Pressure as a control on the lattice parameter c of Cd6TeSe2S3 (P4/mmm)

Using PBE+D3(BJ) in CP2K, we searched for the pressure giving a lattice parameter c of 16.3925 Å for Cd6TeSe2S3 (P4/mmm), to within 0.0300 Å. Only the settings 0, 2, 4, 6 and 8 GPa were accessible to the calculations.

At 0 GPa, the first result was 16.9336 Å. 4 GPa came next and gave 16.6375 Å. It was chosen because the value had been too high and pressure usually shortens the lattice parameters.

From a straight line through the last two points, the target lay at about 7.3 GPa. The run at 8 GPa, the nearest setting, gave 16.4042 Å. That result lay close enough to the target of 16.3925 Å, so no further runs were made.

All runs are collected in the following table in the order they were carried out.

```
pressure (GPa)    c (Å)
0               16.9336
4               16.6375
8               16.4042
```